Finding the biaxial strain in the (010) plane at which BeCd2HgTe4 (Pm) reaches the wanted band gap

We want to know at which biaxial strain in the (010) plane the band gap of BeCd2HgTe4 (Pm) comes to 0.62 eV, give or take 0.01 eV. The calculations were done with PBE in Quantum ESPRESSO. I should say that runs are possible at -1.5, -0.75, 0, +0.75 and +1.5 % and at nothing in between.

At +0.75 %, the first calculation gave 0.48 eV. This is below the target, but a single run doesn't show which way to move. A second run at -0.75 % gave 0.62 eV. That meets the target within the tolerance, so there was no need to go further. In all, the search used two runs.